Which of 14 crystals that contain phosphorus has a density of 4.960 g/cm³, within 0.100 g/cm³? The density is calculated with MACE-MPA-0 in MACE, one candidate at a time.

Known values of mean atomic mass for all candidates:

| candidate | mean atomic mass (u) |
|---|---|
| Al3BP2N2 (P-4m2) | 22.7 |
| Mg2P2O7 (C2/m) | 20.2 |
| ScGaPN (I-4m2) | 39.9 |
| Al2In2As3P (Fmm2) | 67.4 |
| TiPtP2Cl2 (P2/m) | 62.6 |
| In4As3P (P-43m) | 89.4 |
| La4P2Se3 (P-6m2) | 94.9 |
| Ga4In4As5P3 (P3m1) | 75.4 |
| Ga2In6SbAsP6 (Cm) | 75.7 |
| Sc2PN (P4/mmm) | 33.7 |
| Ga3SbP2 (P2/m) | 65.5 |
| La4P2S3 (P-6m2) | 79.3 |
| BPO4 (I-4) | 17.6 |
| GaIn3P4 (Cmmm) | 67.3 |

Among crystals that contain phosphorus, a higher mean atomic mass has mostly gone with a higher density in earlier results. The choice of the next candidate relies on this, within crystals that contain phosphorus only.

1. First candidate: BPO4, giving 2.645 g/cm³.
2. The next candidate, La4P2S3, has a higher mean atomic mass of 79.3 u and gives 4.552 g/cm³.
3. Drawing a straight line through the last two results gives a mean atomic mass near 92.5 u. La4P2Se3, with 94.9 u, is the closest left and gives 4.943 g/cm³.

With this result the crystal meets the target of 4.960 g/cm³, after three runs in all.